The question is at which biaxial strain in the (0001) plane the mean nearest-neighbour distance of FeGe (P6/mmm) reaches 2.4891 Å, within 0.0009 Å. I answered it with PET-OMat-S calculations in UPET. Keep in mind that I can only compute at 0, +1, +2 and +3 %.

At +3 % the first calculation gives 2.4961 Å. At this point the value is too high. Since stretching a crystal usually moves its atoms apart, I moved to +1 %, which gave 2.4842 Å. From a linear estimate on the last two runs, the target should be at about +1.8 %. I went with +2 %, the nearest option, and it gives 2.4897 Å. Since this is within the tolerance, I ended the search here.